Here the task is to find, among 8 crystals of space group P4mm, a crystal with a formation energy of -0.22 eV/atom, within 0.02 eV/atom. The formation energy is calculated in the unnamed plane-wave code with r2SCAN, candidate by candidate.

The mean nearest-neighbour distance of every candidate is known from previous calculations and is collected in the following table.

<table>
<tr><th>candidate</th><th>mean nearest-neighbour distance (Å)</th></tr>
<tr><td>TiAlWMo</td><td>2.717</td></tr>
<tr><td>TaVSi2As2</td><td>2.559</td></tr>
<tr><td>BaTiO3</td><td>2.084</td></tr>
<tr><td>Ta2Pt3Ir3B2</td><td>2.211</td></tr>
<tr><td>Ti2TaWN2</td><td>2.167</td></tr>
<tr><td>ZrTaV2Ge2</td><td>2.612</td></tr>
<tr><td>TaAl3Ag2</td><td>2.808</td></tr>
<tr><td>TiCuRuW</td><td>2.588</td></tr>
</table>

The choice of candidates rests on earlier results for crystals of space group P4mm: in these, a larger mean nearest-neighbour distance usually comes with a higher formation energy.

First, BaTiO3 is calculated. Its formation energy comes out as -3.41 eV/atom.

The value falls short of the target, so the search moves to a larger mean nearest-neighbour distance, taking TaAl3Ag2 (2.808 Å). Its result is 0.00 eV/atom.

A straight line through the last two results puts the target at a mean nearest-neighbour distance of about 2.761 Å. Among the crystals left, TiAlWMo comes nearest, with 2.717 Å, and it gives -0.22 eV/atom.

This crystal is therefore the one sought, and the search ends.